This experiment searches 10 crystals that contain silicon for a minimum direct gap of 6.784 eV, with a tolerance of 0.200 eV. The minimum direct gap of each candidate is obtained separately with r2SCAN+rVV10 in VASP. The structures used here come from an earlier relaxation carried out with r2SCAN.

Below is the known mean atomic mass of every candidate.

| candidate | structure | mean atomic mass (u) |
|---|---|---|
| MgSiO3 | C2/c | 20.1 |
| SiGe5 | P3m1 | 65.2 |
| CdSiAsP | I2_12_12_1 | 61.6 |
| ZnSiN2 | P3m1 | 30.4 |
| TiSi3O8 | P3m1 | 21.7 |
| ZrHfSi2O8 | Cm | 37.8 |
| SiO2 | P3_221 | 20.0 |
| Ca2SiO4 | Pnma | 24.6 |
| SiGe | P6_3mc | 50.4 |
| Hf3SiO8 | Immm | 57.6 |

Earlier work on crystals that contain silicon shows that a higher mean atomic mass is mostly found together with a smaller minimum direct gap, and this is used to direct the search. The first candidate is SiGe, and its minimum direct gap comes out at 0.624 eV. This is too low, so a crystal with a lower mean atomic mass is taken next: SiO2, with 20.0 u. It gives 6.776 eV. This crystal is therefore the one sought, and no further candidates are examined.